For ZnCuSeS (P3m1), we look for the biaxial strain in the (10-10) plane that brings the Fermi velocity to 3.79 ×10⁵ m/s, allowing a deviation of 0.01 ×10⁵ m/s, and we do so by running PBEsol calculations in VASP. All crystal structures had first been relaxed with PBE, and the calculations were then carried out on those structures. Here the choice is limited: a run can be performed at -2, -1, 0, +1 and +2 %, and at no other setting.

At 0 %, the first calculation gives a value of 3.90 ×10⁵ m/s.

We are above the target and need a second point to see which way to go. At -2 % the calculation gives 4.02 ×10⁵ m/s.

The straight line through the two most recent runs crosses the target at about +1.8 %. Taking the closest available setting, +2 %, we find 3.79 ×10⁵ m/s.

This meets the target of 3.79 ×10⁵ m/s within the tolerance, which brings the search to an end.